The question is which of 16 crystals of three elements has a bulk modulus of 169.57 GPa, within 7.00 GPa. The bulk modulus is calculated with PBEsol in GPAW, one candidate at a time. The mean nearest-neighbour distance of each candidate, known from earlier calculations, is listed below.

| candidate | structure | mean nearest-neighbour distance (Å) |
|---|---|---|
| Al3AsP2 | Cc | 2.3844 |
| In2AsP | I-42d | 2.5670 |
| Al4Sb3As | I-42m | 2.5517 |
| Sn3Se2S | Immm | 2.9082 |
| CsSnAs | P6_3mc | 2.9913 |
| SiCO4 | F-43m | 1.4064 |
| TlPbBr3 | cubic perovskite | 3.1502 |
| CaAl2Se4 | I-4 | 2.4729 |
| MgZn2Se3 | Imm2 | 2.4595 |
| ZnSiN2 | R3m | 1.7814 |
| InAlN2 | P-4m2 | 1.9770 |
| Cs2NaI3 | P-3m1 | 3.5532 |
| Ge4TeS3 | Pm-3m | 2.7549 |
| NiPtRu2 | P-6m2 | 2.5632 |
| MnCd2S3 | Imm2 | 2.4240 |
| Sc3InC | Pm-3m | 2.4359 |

In crystals of three elements, as earlier results show, the bulk modulus mostly falls as the mean nearest-neighbour distance rises, being lower where the mean nearest-neighbour distance is larger, and the choice follows this. Starting with In2AsP, the result is 62.28 GPa. The result is too low, which points to a smaller mean nearest-neighbour distance. The next candidate is therefore InAlN2, with a mean nearest-neighbour distance of 1.9770 Å, and it gives 167.86 GPa. The result meets the target of 169.57 GPa within the tolerance, so this is the crystal sought.